**Setting the volume per atom of SnSiO4 (P312) by biaxial strain in the (0001) plane**

At which biaxial strain in the (0001) plane does the volume per atom of SnSiO4 (P312) reach 19.79 Å³, within 0.09 Å³? Calculations with r2SCAN in VASP 6.6.1 are used to find out. The available settings are limited to -3, -1.5, 0, +1.5 and +3 %.

At −3 %, the first result is 18.52 Å³.
The current value is too low. It is known that stretching a crystal usually gives it more volume, so −1.5 % is the sensible next setting. It gives 19.03 Å³.
Right direction, but still short of the target. The next run is further along, at 0 %, and gives 19.43 Å³.
A linear estimate from the last two runs points to about +1.4 %. The closest setting we can use is +1.5 %, and it gives 19.84 Å³.
Close enough to 19.79 Å³, so no further runs are needed.